**Search for a target Debye temperature among crystals of space group P-43m that contain arsenic**

Among 13 crystals of space group P-43m that contain arsenic, one is sought whose Debye temperature equals 396 K within 10 K. Each candidate is calculated in turn with PET-OMAD-S in UPET 0.3.1. Each candidate's mean atomic mass is known beforehand and appears in the following table.

| candidate | mean atomic mass (u) |
|---|---|
| B4SbAs3 | 48.72 |
| GaB3As4 | 50.23 |
| Li4Mg4Bi3As | 68.90 |
| Ga3AlAs4 | 66.98 |
| AlIn3As4 | 83.89 |
| AlB3As4 | 44.89 |
| In3BAs4 | 81.87 |
| Li4Zn3CdAs4 | 53.00 |
| InB3As4 | 55.87 |
| Al3InAs4 | 61.93 |
| Al3BAs4 | 48.93 |
| B4AsN3 | 20.02 |
| In4As3N | 87.26 |

Earlier results for crystals of space group P-43m that contain arsenic show that those with a higher mean atomic mass mostly have a lower Debye temperature. This guides the choice of candidates.

1. The first candidate is B4SbAs3, whose Debye temperature comes out as 557 K.
2. The result lies above the target, so the search turns to Al3InAs4, whose mean atomic mass of 61.93 u is higher. Its calculated value is 314 K.
3. A linear estimate from the last two results suggests a mean atomic mass of roughly 57.47 u. The closest remaining candidate is InB3As4 (55.87 u), which yields 404 K.

This crystal meets the target of 396 K within the tolerance, and the search ends after three runs.